For SrCl2 (fluorite), we look for the biaxial strain in the (001) plane that brings the mean nearest-neighbour distance to 2.9837 Å, allowing a deviation of 0.0030 Å, and we do so by running optB88-vdW calculations in CP2K. The only settings at which we can run the calculation are -4.5, -3, -1.5 and 0 %.

Our first run is made at -4.5 % and returns 2.9671 Å.

So far the result is too low. Physics tells us that stretching a crystal usually moves its atoms apart, and following that hint we move to -3 %, where the value comes out at 2.9858 Å.

The result therefore lies close enough to the target of 2.9837 Å, and we stop after two runs.

By interpolation between the runs, we can place the exact value of 2.9837 Å at roughly -3.17 %.